# Matching a desired maximum zone-centre phonon frequency without LO shift within a set of crystals of three elements

The task is to pick, from 11 crystals of three elements, a crystal with a maximum zone-centre phonon frequency without LO shift of 875 cm⁻¹ within 30 cm⁻¹. We calculate the maximum zone-centre phonon frequency without LO shift with PET-OMat-S in UPET, one candidate at a time.

Earlier calculations give the mean nearest-neighbour distance for every candidate, as listed in the following table.

| candidate | mean nearest-neighbour distance (Å) |
|---|---|
| Hg3TeS2 (I-4m2) | 2.6620 |
| ScInPt2 (Heusler) | 2.8584 |
| FeNi3B2 (Fmm2) | 2.1307 |
| RuWO5 (Pmma) | 1.9180 |
| Fe2CoNi (Imm2) | 2.4823 |
| AlSbAs2 (Pmn2_1) | 2.5289 |
| NbVO4 (Imm2) | 1.9119 |
| CdSnTe3 (R3m) | 3.0117 |
| ZrTaC (P3m1) | 2.2393 |
| NbSi7C8 (P3m1) | 1.9121 |
| NaVS2 (R-3m) | 2.5575 |

Earlier results for crystals of three elements show that those with a larger mean nearest-neighbour distance mostly have a lower maximum zone-centre phonon frequency without LO shift. This guides the choice of the next candidate.

1. Starting with FeNi3B2, we obtain 492 cm⁻¹.
2. Being below the target, this points to a smaller mean nearest-neighbour distance, so we try NbVO4 at 1.9119 Å. It yields 861 cm⁻¹.

This crystal is the one we were looking for, found after two runs.